The strain along [001] under uniaxial stress at which the uniaxial stress of Al2Ga2PN3 (Cm) reaches 3.950 GPa, within 0.400 GPa, was sought by calculations at the PBEsol level with Quantum ESPRESSO. Runs are available at -2, -1, +1 and +2 % only.

Initially, -1 % was used, and -1.914 GPa was obtained.

So far the result is too low. It is known that more stretching needs more tensile stress. Accordingly, +2 % is chosen as the next setting, and 3.735 GPa is obtained. With 3.735 GPa at +2 %, the target of 3.950 GPa is met. The search required two runs.